Screening of crystals of four elements for a given band gap

Target: band gap of 2.08 eV (tolerance 0.20 eV). Candidates: 11 crystals of four elements. Method: HSE06, the unnamed code, one candidate per run. Crystal structures were relaxed with r2SCAN before these calculations. Each candidate is listed with its known mean atomic mass.

| candidate | mean atomic mass (u) |
|---|---|
| HfZn2SiO6 (R3) | 43.3 |
| Ba2FePbO6 (Fm-3m) | 63.4 |
| Ti2WMoSi4 (Pmm2) | 61.0 |
| LaLuGa2O6 (I-42m) | 54.9 |
| ScPSe2S2 (C2) | 49.7 |
| SiGe3N4O2 (P1) | 33.4 |
| TiTaCN (Pmm2) | 63.7 |
| Zn2GeSnAs4 (I-4) | 77.7 |
| Hf4BiAsP2 (P-6m2) | 132.5 |
| Pb4Te2SeS (P4/mmm) | 149.4 |
| AlGa2AsP2 (Imm2) | 50.5 |

In earlier results for crystals of four elements, mean atomic mass and band gap mostly move in opposite directions: a higher mean atomic mass means a smaller band gap. This informs which candidate is tried. For Ti2WMoSi4, the first candidate, the calculation gives 0.00 eV. Since the value is below the target, SiGe3N4O2 is chosen for its lower mean atomic mass (33.4 u). Result: 4.95 eV. Linear estimate from the last two results: mean atomic mass ≈ 49.4 u. Nearest remaining candidate: ScPSe2S2 (49.7 u), result 1.91 eV. The crystal sought has been found, after three runs.